Aim: find the share of Cd replaced by Zn at which Cd5HgS6 (Pm) has a lattice parameter b of 4.0264 Å (tolerance 0.0300 Å). Method: MACE-MPA-0+D3(BJ), run in MACE. Only 0, 20, 60, 80 and 100 % can be run, and nothing else is available.

Began at 60 % and got 3.9476 Å. Since the value is too low and one run cannot show the trend, a run at 20 % follows. It gives 4.0812 Å. No setting meets the tolerance. 20 % and 60 % are neighbours and the target of 4.0264 Å lies between their results, but neither is close enough. Closest is 20 %, at 4.0812 Å. A straight line between the two reaches the target at about 36 %.